### Candidates among crystals that contain magnesium for a specified elastic constant C13

Question: which of 12 crystals that contain magnesium reaches an elastic constant C13 of 19 GPa, within 3 GPa? I compute candidates one by one using PBEsol in VASP.

I start from the mean nearest-neighbour distances of the candidates, which earlier calculations provide:

```json
[
  {"candidate": "Mg2AsI", "structure": "R3m", "mean nearest-neighbour distance (Å)": 2.61},
  {"candidate": "NaMgAs", "structure": "P4/nmm", "mean nearest-neighbour distance (Å)": 2.78},
  {"candidate": "SrMg2AlIn", "structure": "I4mm", "mean nearest-neighbour distance (Å)": 2.92},
  {"candidate": "SrMgSe2", "structure": "R-3m", "mean nearest-neighbour distance (Å)": 2.86},
  {"candidate": "MgGeP2", "structure": "I-42d", "mean nearest-neighbour distance (Å)": 2.38},
  {"candidate": "MgSe", "structure": "wurtzite", "mean nearest-neighbour distance (Å)": 2.57},
  {"candidate": "MgTiN2", "structure": "I-42d", "mean nearest-neighbour distance (Å)": 1.96},
  {"candidate": "RbMgSb", "structure": "P4/nmm", "mean nearest-neighbour distance (Å)": 3.18},
  {"candidate": "Mg2PI", "structure": "R-3m", "mean nearest-neighbour distance (Å)": 2.73},
  {"candidate": "Mg2Cd2HgTe5", "structure": "R3m", "mean nearest-neighbour distance (Å)": 2.80},
  {"candidate": "MgHgS2", "structure": "P4/mmm", "mean nearest-neighbour distance (Å)": 2.68},
  {"candidate": "YMgNO", "structure": "P4/mmm", "mean nearest-neighbour distance (Å)": 2.25}
]
```

Among crystals that contain magnesium, a larger mean nearest-neighbour distance has mostly gone with a lower elastic constant C13 in earlier results. This guides which candidate I try next.

The first candidate is MgGeP2, and its elastic constant C13 comes out as 58 GPa. Too high. I pick Mg2PI, with a larger mean nearest-neighbour distance of 2.73 Å, and get 21 GPa. This is the crystal I was looking for, so the search ends here.